## Finding the pressure that gives Zr3Hf2O10 (R-3m) the wanted mean nearest-neighbour distance

Let's find which pressure brings the mean nearest-neighbour distance of Zr3Hf2O10 (R-3m) to 2.1836 Å, within 0.0008 Å. The calculations use TPSS in VASP 6.6.1. The set of possible runs is limited to 0, 2, 4 and 6 GPa.

Starting at 0 GPa, the result is 2.1944 Å. The value so far is too high. We know that pressure usually brings the atoms closer together, so the next setting should lie on the side that corrects this. That points to 4 GPa, which gives 2.1836 Å. Since this is within the tolerance of the target value, there is no need for another run.